The aim is to find the pressure at which RuSe2 (Pa-3) has a Debye temperature of 462 K, within 1 K. Each run is a PET-OMAD-S calculation in UPET 0.3.1. The choice of setting is restricted to 0, 1.5, 3, 4.5 and 6 GPa.

The first run, at 0 GPa, gives 444 K. Because the first run sat at the edge of the range and its value was too low, the search can only move in one direction. 3 GPa is next and yields 454 K. The last two results, joined by a straight line, reach the target at about 5.4 GPa. At 6 GPa, the nearest available setting, the result is 462 K. This matches the target within tolerance. Three runs in total.